**Which of the films with (010) faces has the ionisation energy we need**

Here is how I searched 13 films with (010) faces for an ionisation energy of 5.6 eV, to within 0.2 eV. Each candidate was calculated separately with PBE in SIESTA. For each candidate, the band gap is known from calculations done before:

```
candidate         crystal structure    film  band gap (eV)
BiSeI(010)                     Pnma   8.4 Å            1.9
GeSnO4(010)                    Cmmm  13.3 Å            0.7
HfSn3O8(010)                   Cmmm   6.9 Å            1.4
Na2MnCl4(010)                  Pbam  18.1 Å            2.2
Cs6InAs3(010)                P2_1/m   6.5 Å            0.6
LiAg3Br4(010)                  C2/m  10.2 Å            1.5
InAlN2(010)                  Pmc2_1   5.8 Å            1.2
ScInN2(010)                    Pmmn   9.1 Å            1.2
TlAgTe(010)                    Pnma   9.9 Å            1.3
SiO2(010)                    Pna2_1  14.2 Å            3.9
TaGaO4(010)                  Pmc2_1  15.0 Å            2.8
Y2ScInN4(010)                    Cm   8.4 Å            0.8
BiSb3Te4Se2(010)                 Cm   4.2 Å            1.5
```

The choice was guided by earlier results on films with (010) faces: those with a larger band gap mostly also have a higher ionisation energy.

The first candidate was BiSb3Te4Se2(010). Its ionisation energy is 5.0 eV. That was too low. I tried BiSeI(010) next, with a band gap of 1.9 eV, which is larger, and found 5.7 eV. So this one fits, and I did not need to look further.